## Search over share of In replaced by Al for a chosen mean nearest-neighbour distance of GaIn3O6 (R3)

At which share of In replaced by Al does the mean nearest-neighbour distance of GaIn3O6 (R3) come to 1.880 Å, within 0.009 Å? This was determined from MACE-MPA-0 calculations in MACE. Only a fixed set of settings can be used for the runs, namely 0, 33.3, 66.7 and 100 %.

Starting at 33.3 %, the result is 1.992 Å. As the result is too high and the direction is not yet clear from one point, 66.7 % was tried as well. This gives 1.922 Å. From a straight line through the two most recent results, the target should be met near 87 %. The run was made at 100 %, the nearest possible setting, giving 1.884 Å. That lies within the tolerance, and no further runs were needed.